At which biaxial strain in the (110) plane does the strain normal to the plane of HgZnTe2 (P-4m2) reach −3.73 %, within 0.40 %? This is answered with PET-OMat-S calculations in UPET. Calculations can be carried out only at the following settings: -3, -1.5, +1.5 and +3 %.

At −1.5 %, the first run gives 1.75 %. At this stage the value is too high. Given that a crystal that is stretched in a plane usually gets thinner across it, +1.5 % is the setting to try next, and it gives −1.79 %. The last two runs, joined by a straight line, put the target near +3.1 %. +3 % is the closest available setting and gives −3.62 %. The search is complete, since this value is within the tolerance.

The table below gives every run from this study in the order it was carried out.

```
strain (%)  normal strain (%)
−1.5                     1.75
1.5                     −1.79
3                       −3.62
```